The search covers 12 films with (110) faces. Target: an electron affinity of 4.530 eV, within 0.050 eV. Each run is one LDA calculation in PySCF 2.15.1 for one candidate. Geometry: relaxed with PBE before the calculations shown here. From earlier calculations, the band gap of each candidate is known:

```
candidate,crystal structure,film,band gap (eV)
AlP(110),zinc blende,5.8 Å,0.35
BP(110),zinc blende,6.4 Å,0.57
CdTe(110),zinc blende,11.7 Å,1.21
InP(110),zinc blende,10.5 Å,0.90
GaAs(110),–,"10 Å, As at the surface",0.78
CaSe(110),rock salt,8.4 Å,1.91
Ga5Sb2As3(110),–,"10 Å, Sb at the surface",0.27
AlInSbAs(110),P222_1,13.1 Å,0.79
InAs(110),zinc blende,6.6 Å,0.50
Ga5As3P2(110),–,"10 Å, P at the surface",0.81
SnSeS(110),Imma,10.8 Å,0.42
BAs(110),zinc blende,10.2 Å,0.48
```

Among films with (110) faces, earlier results link band gap and electron affinity: those with a larger band gap mostly have a smaller electron affinity. This helps us pick. We calculate BAs(110) first. It gives 4.848 eV. This is too high. So the next crystal should have a larger band gap. We take BP(110), with band gap 0.57 eV. It gives 5.356 eV. This is further from the target, not closer. So band gap does not explain everything. The search continues after BP(110). Since the result is too high, we choose a crystal with a larger band gap. This is CdTe(110), at 1.21 eV. Its result is 4.222 eV. A straight line through the last two results puts the target at a band gap of about 1.04 eV. Of the remaining candidates, InP(110) comes nearest (0.90 eV). It gives 4.548 eV. This crystal meets the target of 4.530 eV. The search ends after four runs.